The task is to find, among 13 crystals that contain hafnium, a crystal whose formation energy is -0.569 eV/atom within 0.100 eV/atom. I run PBE in CP2K for one candidate after another.

The table below lists the mean nearest-neighbour distance of each candidate, taken from earlier calculations.

| candidate | mean nearest-neighbour distance (Å) |
|---|---|
| HfGeO4 (Pc) | 1.8931 |
| Hf5P4C (I4/m) | 2.4227 |
| Zr2HfSn3N8 (C2/m) | 2.1545 |
| HfTiB2 (Pmc2_1) | 2.1269 |
| ZrHf2TiSi4 (Pmm2) | 2.6824 |
| ZrHfO4 (Pmmn) | 2.0694 |
| Ba2HfO4 (I4/mmm) | 2.2774 |
| BaSrHfTiO6 (Pmm2) | 2.1367 |
| Hf3AlC (Cmcm) | 2.3992 |
| Zr4Hf3Pb (Pmm2) | 3.1491 |
| HfTiO4 (P-4m2) | 1.9785 |
| Zr3HfS8 (Pm) | 2.5748 |
| SrHfSnPbO6 (P4/mmm) | 2.2365 |

Among crystals that contain hafnium, earlier results show that a larger mean nearest-neighbour distance mostly comes with a higher formation energy. So I use the mean nearest-neighbour distance to decide which candidate to try. For Zr3HfS8, the first candidate, I get a formation energy of -1.579 eV/atom. I need a higher value, so I go to a crystal with a larger mean nearest-neighbour distance. For ZrHf2TiSi4, with 2.6824 Å, I get -0.497 eV/atom. It matches the target of -0.569 eV/atom within the tolerance, so this is the crystal I was looking for.